Among 16 crystals of space group C2/m that contain oxygen, a crystal with a transverse speed of sound of 1.85 km/s ± 0.08 km/s is sought. Candidates are calculated one by one with MACE-MPA-0+D3(BJ) in MACE.

The following table gives the mean atomic mass, known beforehand, for every candidate.

```
candidate,mean atomic mass (u)
La2YCu3O6,54
CaMg2Hg3O6,66
MgSiO3,20
ScInCu2O4,44
La2LuAlO6,58
Ce3TiO8,50
AlGaCu2O4,36
MgTiO3,24
Sr2TaBiO6,66
Sc2InCu3O6,41
Mg2Ge3O8,30
Y6TaNbO14,47
Mg4ZnO5,24
Ca6Si2SO,34
Cd2P2O7,36
LaAlAg2O4,56
```

Trend for crystals of space group C2/m that contain oxygen from earlier results: higher mean atomic mass, mostly lower transverse speed of sound. The search follows this trend.

Starting with Mg2Ge3O8 gives 3.34 km/s. Since the result exceeds the target, the search turns to LaAlAg2O4, whose mean atomic mass is higher, at 56 u. Its result is 2.40 km/s. The value is above the target. The next candidate, CaMg2Hg3O6, has a higher mean atomic mass (66 u) and gives 1.90 km/s. This is within the tolerance of the target, so this crystal is the one sought.